The volume per atom of ZrHfTiN3 (Imm2) should come to 11.23 Å³ (tolerance 0.01 Å³). The strain along [100] under uniaxial stress is varied, and each setting is calculated with r2SCAN in the unnamed plane-wave code. Runs can be done only at -1.6, -0.8, 0, +0.8 and +1.6 %.

The first setting tried is 0 %, which gives 11.14 Å³.

Stretching a crystal usually gives it more volume. With the value too low, that points to +0.8 % as the next setting. Result: 11.19 Å³.

Straight-line estimate: +1.44 %. The run at +1.6 %, nearest to it, yields 11.23 Å³.

Close enough to 11.23 Å³. Stopped after three runs.